Calculations at the LDA level in CP2K were used to locate the pressure at which In2PTe (Imma) attains a lattice parameter c of 7.93 Å, to within 0.04 Å. Runs can be carried out only at 0, 2, 4, 6 and 8 GPa, with no intermediate settings.

Starting at 0 GPa, we obtain 8.45 Å. So far the value is too high. It is known that pressure usually shortens the lattice parameters, and the search therefore continues with 2 GPa, for which we obtain 8.15 Å. The linear estimate based on the last two runs is about 3.5 GPa, and the closest setting that can be used, 4 GPa, gives 7.95 Å. This agrees with the target of 7.93 Å within the tolerance, and the search therefore ends here.

For completeness, every run discussed in this section is collected in the following table in chronological order.

\begin{tabular}{lr}
\hline
pressure (GPa) & c (Å) \\
\hline
0 & 8.45 \\
2 & 8.15 \\
4 & 7.95 \\
\hline
\end{tabular}